# Tuning the volume per atom of Ti2NbAl5 (Pmm2) by biaxial strain in the (100) plane

This search looks for the biaxial strain in the (100) plane that gives Ti2NbAl5 (Pmm2) a volume per atom of 15.57 Å³, within 0.03 Å³. All runs use PBE in VASP. The choice is limited to -3, -2, -1 and 0 %. Runs at other settings are not possible.

The search starts at 0 %, which gives 16.14 Å³.
Current value: too high. Since stretching a crystal usually gives it more volume, the search moves toward −2 %. The run at −2 % gives 15.77 Å³.
A straight line through the last two runs reaches the target at about −3.1 %. The nearest available setting is −3 %. It gives 15.59 Å³.
This lies within the tolerance. The search ends.